### A crystal with a chosen shear modulus among crystals of space group Cm

Which of 10 crystals of space group Cm has a shear modulus of 38.7 GPa, within 4.0 GPa? The shear modulus was calculated with PET-OMat-S in UPET 0.3.1, one candidate at a time. The table lists the volume per atom of the candidates, as obtained in earlier calculations.

<table>
<tr><th>candidate</th><th>volume per atom (Å³)</th></tr>
<tr><td>TaMo5N6</td><td>10.304</td></tr>
<tr><td>Ta5Nb5Ge6</td><td>16.935</td></tr>
<tr><td>NbW2Si5Sn</td><td>15.087</td></tr>
<tr><td>AlInB6Sb4P4</td><td>17.560</td></tr>
<tr><td>Ga2In2SbP3</td><td>25.729</td></tr>
<tr><td>Al5Cu4Au</td><td>14.764</td></tr>
<tr><td>In5BP6</td><td>23.278</td></tr>
<tr><td>Si5GePb2</td><td>25.306</td></tr>
<tr><td>Al2GaP2N</td><td>16.889</td></tr>
<tr><td>Al5In3Sb4P2N2</td><td>23.307</td></tr>
</table>

Among crystals of space group Cm, a larger volume per atom has mostly gone with a lower shear modulus in earlier results, and the search uses this. The first candidate is Al5In3Sb4P2N2, whose shear modulus comes out at 22.3 GPa. The value falls short, which points to a crystal with a smaller volume per atom. Next is In5BP6 (23.278 Å³), giving 37.7 GPa. The search is finished: this is the crystal that was sought, found after two runs.